Using PBE in VASP, we will calculate the volume per atom of 14 crystals that contain oxygen one by one until we find one at 13.67 Å³, allowing a deviation of 0.30 Å³. As a starting point, the known mean atomic mass of every candidate is listed in the table below.

| candidate | mean atomic mass (u) |
|---|---|
| Mg7CdO8 (P2/m) | 25.66 |
| TiNb3O8 (C2/m) | 37.88 |
| LaTaPb2O6 (Pmm2) | 83.03 |
| BiSbO4 (Cmmm) | 65.79 |
| Li2V3MnO8 (R3m) | 24.97 |
| Ba2O3 (I4_1md) | 64.53 |
| LaTi2BiO6 (R32) | 53.96 |
| TiNbIr2O8 (Cmmm) | 54.43 |
| CaSn2PbO6 (I-42m) | 58.07 |
| SnSiO4 (C222_1) | 35.13 |
| CdNi2O4 (I4_1/amd) | 41.97 |
| GaBiO3 (C2/m) | 65.34 |
| PtSO (Cmmm) | 81.05 |
| Sr4PdO6 (R-3c) | 50.26 |

For crystals that contain oxygen, earlier results show a common pattern: when the mean atomic mass is higher, the volume per atom is mostly larger as well. Let's use that to pick candidates. The first candidate is LaTaPb2O6, and its volume per atom comes out as 18.15 Å³. The value lies above the target. A crystal with a lower mean atomic mass is therefore next: TiNbIr2O8, whose mean atomic mass is 54.43 u. It gives 11.22 Å³. Next, we draw a straight line through the last two results. It meets the target near a mean atomic mass of 64.54 u, so we take Ba2O3, the closest remaining candidate at 64.53 u, and get 19.76 Å³. Using a straight line through the two latest results, the estimate is a mean atomic mass of about 57.33 u. Of the candidates left, CaSn2PbO6 (58.07 u) is closest, and its result is 13.49 Å³. That value is close enough to the target of 13.67 Å³, and this crystal is the one the search was after. It took four runs.